The question is which of 10 crystals of space group P-4m2 that contain sulfur has a band gap of 0.526 eV, within 0.060 eV. The band gap is calculated with AM05 in SIESTA, one candidate at a time. Here is the volume per atom for each candidate, taken from earlier calculations:

```
candidate  volume per atom (Å³)
Mg2SeS                    24.95
CdHgS2                    24.99
Cd2TeS                    29.19
Be2TeS                    17.83
Zn2TeS                    23.39
HgPbS2                    30.11
Mg2TeS                    28.28
CdZnS2                    22.43
Cd2SeS                    26.34
Pb2SeS                    37.69
```

Among crystals of space group P-4m2 that contain sulfur, a larger volume per atom mostly goes with a smaller band gap, at least in earlier results. That is a useful guide here.

The first candidate is Zn2TeS, and its band gap comes out as 1.218 eV.

With the last result too high, Mg2TeS follows (volume per atom 28.28 Å³, which is larger), and it gives 1.917 eV.

That moved away from the target for Mg2TeS, so the rule based on volume per atom clearly has limits. Since the result is above the target, I picked Pb2SeS, with a larger volume per atom of 37.69 Å³, and got 0.519 eV.

This crystal matches 0.526 eV within tolerance, which ends the search.